The volume per atom of Ba2Ni5Ge4 (C2/m) as a function of biaxial strain in the (010) plane, with a search for a target value

At which biaxial strain in the (010) plane does the volume per atom of Ba2Ni5Ge4 (C2/m) reach 18.164 Å³, within 0.040 Å³? I answer this with PBEsol calculations in VASP 6.6.1. Only the settings -1.6, -0.8, 0, +0.8 and +1.6 % can be calculated here.

At 0 %, the first result is 18.554 Å³. So far the result is too high, and stretching a crystal usually gives it more volume. I therefore tried −0.8 % next and got 18.349 Å³. A linear estimate gives about −1.52 %. The nearest setting to that is −1.6 %, where the result is 18.143 Å³. This falls within the tolerance, so I ended the search.

All runs mentioned so far are summarized below, in the order they were done.

| strain (%) | volume per atom (Å³) |
|---|---|
| 0 | 18.554 |
| −0.8 | 18.349 |
| −1.6 | 18.143 |